Which of 14 films with (001) faces that contain cobalt has a density of states near the Fermi level of 1.14 states/eV per atom, within 0.04 states/eV per atom? We calculate the density of states near the Fermi level with PBEsol in the unnamed plane-wave code, one candidate at a time.

The following table collects the mean nearest-neighbour distance of the candidates, as earlier calculations give it.

| candidate | crystal structure | film | mean nearest-neighbour distance (Å) |
|---|---|---|---|
| Th2CoRu(001) | – | 8 Å, Ru at the surface | 2.65 |
| ThCo(001) | – | 8 Å, Co at the surface | 2.56 |
| CoNi2RuSi2Ge2(001) | – | 9 Å, Ru at the surface | 2.35 |
| Co3Rh(001) | – | 14 Å, Rh at the surface | 2.45 |
| Co2IrRuSi4(001) | – | 9 Å, Ir at the surface | 2.33 |
| Al2Co3Si(001) | – | 12 Å, Si at the surface | 2.40 |
| Co(001) | – | 14 Å, Co at the surface | 2.42 |
| CoNiRu(001) | P2_1/m | 12.3 Å | 2.47 |
| Co3Se4(001) | C2/m | 5.3 Å | 2.18 |
| AlCo2Cu(001) | – | 8 Å, Al at the surface | 2.41 |
| CoNi2PtSi2Ge2(001) | – | 9 Å, Pt at the surface | 2.36 |
| Th2CoIr(001) | – | 8 Å, Ir at the surface | 2.71 |
| CoNi3Si4(001) | – | 11 Å, Co at the surface | 2.24 |
| ZnAlCo4Cu2(001) | – | 8 Å, Zn at the surface | 2.42 |

Among films with (001) faces that contain cobalt, a larger mean nearest-neighbour distance mostly goes with a higher density of states near the Fermi level, as earlier results show. The search uses this to choose its candidates. Starting with AlCo2Cu(001), we find a density of states near the Fermi level of 1.04 states/eV per atom. Too low, so we pick a crystal with a larger mean nearest-neighbour distance, namely Co3Rh(001) at 2.45 Å. It yields 1.43 states/eV per atom. Too high, so we pick a crystal with a smaller mean nearest-neighbour distance, namely Co(001) at 2.42 Å. It yields 1.14 states/eV per atom. With this result, the search has found the crystal it needs.